Dependence of the density of CdAu2Pt2Ge (P-6m2) on pressure

At which pressure does CdAu2Pt2Ge (P-6m2) attain a density of 15.76 g/cm³, within 0.03 g/cm³? The question was addressed by a series of PET-OMat-S calculations in UPET 0.3.1. Runs can be carried out at 0, 1.5, 3 and 4.5 GPa and at no other settings.

The search was started at 0 GPa, where a value of 15.35 g/cm³ was obtained.

As the result is too low and pressure raises the density, the search was moved accordingly. With 1.5 GPa, 15.52 g/cm³ was obtained.

A linear estimate from the last two results places the target near 3.6 GPa. The closest available setting is 3 GPa, which gave 15.69 g/cm³.

This moved towards the target without reaching it. Continuing in the same direction, 4.5 GPa gave 15.85 g/cm³.

No setting meets the target. The target of 15.76 g/cm³ lies between the results for the neighbouring settings 3 GPa and 4.5 GPa, but neither is within the tolerance. The closest result, 15.69 g/cm³, was obtained with 3 GPa. Linear interpolation between the two results reaches the target at about 3.7 GPa.

A complete list of the runs, in the order in which they were performed, is given in the table below.

| pressure (GPa) | density (g/cm³) |
|---|---|
| 0 | 15.35 |
| 1.5 | 15.52 |
| 3 | 15.69 |
| 4.5 | 15.85 |